At which pressure does Al4In2SbN5 (P3m1) have a density of 5.21 g/cm³, to within 0.01 g/cm³? We address this with rev-vdW-DF2 calculations in VASP 6.6.1. Only the settings 0, 1, 2 and 3 GPa were available for the runs.

Run one is at 0 GPa, with a result of 5.05 g/cm³. The result so far is too low. It is known that pressure raises the density. The next run therefore uses 2 GPa. It gives 5.16 g/cm³.

By a linear estimate, the target lies at roughly 2.9 GPa. The run is made at 3 GPa, the nearest available setting. It returns 5.21 g/cm³. The tolerance is met, and the search stops after three runs.